The aim is a crystal with a band gap of 0.85 eV, within 0.05 eV, chosen from 11 crystals that contain sulfur. Candidates are calculated one by one with PBEsol in Quantum ESPRESSO 7.5. The following table gives the mean atomic mass of the candidates, which is known beforehand.

```
candidate          mean atomic mass (u)
Li3AlGa2SO5 (P1)                  24.94
Cu6SeS5 (Cm)                      51.71
KY2CuS4 (Cmcm)                    51.09
NiAuS2 (R-3m)                     79.95
Zn3TeS2 (P3m1)                    64.64
CdHgSeS (Pmm2)                   106.01
SrS2 (I4/mcm)                     50.58
Hg4TeSeS2 (Pm)                   134.13
SrHf2PbS6 (Amm2)                  84.42
Mg2ZnHgTe2S2 (Cm)                 79.24
Hg3TeS2 (P3m1)                   132.25
```

For crystals that contain sulfur, I know from earlier results that the band gap mostly falls as the mean atomic mass rises. Where I need a smaller band gap, I pick a candidate whose mean atomic mass is higher. For SrS2, the first candidate, I find 1.15 eV. That is too high, so I turn to a crystal with a higher mean atomic mass: Zn3TeS2, at 64.64 u. It gives 0.21 eV. A straight line through the last two results puts the target at a mean atomic mass of about 55.07 u. Of the crystals left, Cu6SeS5 comes nearest, at 51.71 u, and it gives 0.00 eV. Contrary to what the rule of thumb suggests, Cu6SeS5 is further from the target than before. The mean atomic mass alone does not settle the matter, so I go on. Since the value lies below the target, I choose a crystal with a lower mean atomic mass. This is KY2CuS4 (51.09 u), which gives 0.87 eV. The result lies within the tolerance of the target, which makes this the crystal I wanted.